Matching a desired band gap within a set of crystals that contain arsenic

Which of 11 crystals that contain arsenic has a band gap of 1.9 eV, within 0.1 eV? We answer this by calculating candidates one by one with rSCAN in GPAW 26.7.0. The crystal structures had been relaxed beforehand with PBE.

For each candidate, the mean atomic mass is known in advance, as listed here.

| candidate | mean atomic mass (u) |
|---|---|
| GaInAsP (Pmm2) | 72.6 |
| Al2GaAs2P (Imm2) | 50.8 |
| Al4Sb3As (P-43m) | 68.5 |
| Al3Ga2SbAs2P2 (Cm) | 55.4 |
| In3SbAs2 (Imm2) | 102.7 |
| Ga3SbAs2 (Imm2) | 80.1 |
| Al2SbAs (Pmn2_1) | 62.7 |
| Cd2AsCl (P3m1) | 83.8 |
| Ga2In2AsP3 (R3m) | 67.1 |
| Al3SbAs2 (Imm2) | 58.8 |
| Na5Sr2As3 (I4/mmm) | 51.5 |

In earlier results for crystals that contain arsenic, the mean atomic mass and the band gap mostly move in opposite directions, those with a higher mean atomic mass having a smaller band gap. We follow this trend in choosing.

We begin with Al4Sb3As, which gives 1.1 eV.

The value lies below the target, so the next candidate should have a lower mean atomic mass. We choose Al2GaAs2P (50.8 u) and obtain 1.8 eV.

This is the crystal that was sought, so the search ends here.